For Zr3TiO8 (P-4m2), the pressure was sought at which the density equalled 5.95 g/cm³ to within 0.01 g/cm³. The runs used PET-OMAD-S in UPET. The workflow allowed runs at 0, 2.5, 5, 7.5 and 10 GPa and at no other settings.

At 0 GPa, the first run gave 5.79 g/cm³. Because pressure raises the density, a result that was too low indicated which side to search next. The workflow ran 2.5 GPa and obtained 5.87 g/cm³. The last two runs, joined by a straight line, pointed to about 5.0 GPa. At 5 GPa, the closest available setting, the result was 5.95 g/cm³. The tolerance was met at this point, and the search ended.